**The mean nearest-neighbour distance of NbWSe3S (P3m1) as a function of the biaxial strain in the (0001) plane**

At which biaxial strain in the (0001) plane does the mean nearest-neighbour distance of NbWSe3S (P3m1) reach 2.536 Å, within 0.001 Å? We answer this with a series of r2SCAN+D3(BJ) calculations in VASP 6.6.1. Runs were possible at -1, 0, +1 and +2 % and at no other settings, which limits the question to these points.

At 0 %, the initial run gives 2.520 Å. The value so far was too low. Because stretching a crystal usually moves its atoms apart, the next run used +2 %, which gave 2.535 Å. This lies within the tolerance, so the search ends here.